Which of 10 crystals of space group P31m has an effective electron mass of 0.61 mₑ, within 0.02 mₑ? We calculate the effective electron mass for one candidate at a time with PBEsol in the unnamed plane-wave code. The table below shows the minimum direct gap of each candidate, as found in earlier calculations.

```
candidate      minimum direct gap (eV)
AlGa3In2N6                       1.227
Al3In3SbAs3P2                    0.726
Ca3Zn2CdSe3S3                    1.531
ScIn5N6                          0.679
Cs4Au6S5                         2.229
Sc3Al3Ga5BN12                    2.306
Mg3Zn2CdTe6                      1.295
AlGa2In3P6                       0.961
Al6PN5                           3.138
Cs3As5O9                         3.192
```

A guide for crystals of space group P31m: when the minimum direct gap is larger, the effective electron mass is mostly larger. Earlier results show this.

1. Sc3Al3Ga5BN12 is tried first. Its effective electron mass is 0.27 mₑ.
2. This lies below the target. We move to a larger minimum direct gap and pick Cs3As5O9 (3.192 eV). It gives 0.60 mₑ.

So this crystal is the one. The search took two runs.